Search over biaxial strain in the (0001) plane for a target mean nearest-neighbour distance of CaZn2Sb2 (P-3m1)

Which biaxial strain in the (0001) plane gives CaZn2Sb2 (P-3m1) a mean nearest-neighbour distance of 2.8082 Å within 0.0010 Å? Calculations with SevenNet-l3i5 in SevenNet answer this. Only -1.5, -1, -0.5 and 0 % can be used as settings for the runs.

Starting from 0 % gives 2.8215 Å. The search moves to -0.5 %, because the value is too high and stretching a crystal usually moves its atoms apart. The result there is 2.8147 Å. A straight line through the two latest results crosses the target at roughly -0.98 %. With -1 % as the nearest available setting, the run gives 2.8082 Å. This meets the target within the tolerance, which ends the search.